At what thickness of a film with (100) faces does GeO2 (P4_2/mnm) reach a minimum direct gap of 2.157 eV, to within 0.040 eV? Calculations with PBEsol in GPAW answer this. Any answer must be taken from the settings that can actually be run, which are 4.4, 6.6, 8.8 and 11.1 Å.

A first calculation at 6.6 Å yields 2.359 eV.

That is too high, and a single run does not show which way to go, so a second run is made at 8.8 Å. It gives 2.130 eV. This meets the target of 2.157 eV within the tolerance, so no further runs are needed.